# Screening crystals of two elements for a target volume per atom

Of 11 crystals of two elements, the aim was to identify one with a volume per atom of 25.8 Å³, to within 0.6 Å³. The volume per atom was obtained with PET-MAD-S 1.6+D3(BJ) in UPET 0.3.1, candidate by candidate.

The table below gives the mean atomic mass of every candidate, which was known beforehand.

```
candidate,structure,mean atomic mass (u)
SiO2,rutile,20.0
Si3N4,P31c,20.0
InS,R-3m,73.4
OsSi,P2_13,109.2
LiI,rock salt,66.9
KF,rock salt,29.0
ZnS,NiAs type,48.7
As2S3,P-1,49.2
RbF,rock salt,52.2
BaCl2,P-62m,69.4
SiSe2,CdI2 type,62.0
```

For crystals of two elements, a higher mean atomic mass had mostly coincided with a larger volume per atom in earlier results, so candidates were selected with this in mind.

The search began with As2S3, which gave 24.7 Å³. Since the result was too low, the next candidate was chosen with a higher mean atomic mass. This was RbF (52.2 u), which gave 21.9 Å³. With RbF, the value moved further from the target, against expectation. This indicated that other factors besides the mean atomic mass played a part, and the search continued. To bring the value up, the search moved to a higher mean atomic mass: LiI, with 66.9 u, gave 25.9 Å³. The search therefore ended with this crystal, which came within the tolerance of the target.